The question here is which pressure gives TaNbSe3 (P2_1/m) a lattice parameter c of 9.14 Å, to within 0.01 Å. Calculations with PET-MAD-S 1.6, run in UPET, are used to answer it. Within this protocol, a run can be made at each of 0, 2, 4 and 6 GPa, and at no setting outside this list.

The first run, at 0 GPa, gives 9.30 Å. Because pressure usually shortens the lattice parameters, a result that is too high tells us which side to search next. The protocol takes 2 GPa and obtains 9.24 Å. A linear estimate from the last two points puts the target near 5.3 GPa, so the run is made at 6 GPa, the closest setting available, and gives 9.14 Å. The deviation from the target is now within the tolerance. The search therefore ends after three runs.